## Identifying one of the crystals of two elements with a specified maximum zone-centre phonon frequency without LO shift

Among 9 crystals of two elements, a crystal with a maximum zone-centre phonon frequency without LO shift of 411.36 cm⁻¹ is sought, within a tolerance of 10.00 cm⁻¹. Each candidate is calculated in turn, with PBEsol in VASP 6.6.1. The table below lists the volume per atom of the candidates, taken from previous calculations.

\begin{tabular}{lr}
\hline
candidate & volume per atom (Å³) \\
\hline
HfSe2 (rutile) & 25.3 \\
Ca2Pb (antifluorite) & 35.6 \\
VF2 (rutile) & 12.1 \\
Cs2S (P6\_3/mmc) & 36.4 \\
GaSb (P4\_2/mnm) & 30.2 \\
Re3Mo (Pmm2) & 14.8 \\
BeTe (wurtzite) & 22.1 \\
Li2La (P6/mmm) & 25.7 \\
Al3Ru2 (I4/mmm) & 13.5 \\
\hline
\end{tabular}

Previous results for crystals of two elements point to an opposing tendency, namely that a larger volume per atom mostly accompanies a lower maximum zone-centre phonon frequency without LO shift. This informs the choice.

1. The first calculation, for GaSb, yielded 230.82 cm⁻¹.
2. As the value is too low, the search moved to a smaller volume per atom, choosing Re3Mo (14.8 Å³). The calculation gave 236.72 cm⁻¹.
3. The value lies below the target. The next calculation was for VF2, which has a smaller volume per atom (12.1 Å³), and the result was 470.96 cm⁻¹.
4. The straight line through the two latest results met the target at a volume per atom of about 12.8 Å³, and Al3Ru2, at 13.5 Å³, was the nearest candidate left. It gave 409.05 cm⁻¹.

This identifies the crystal in question, and no further candidates were examined.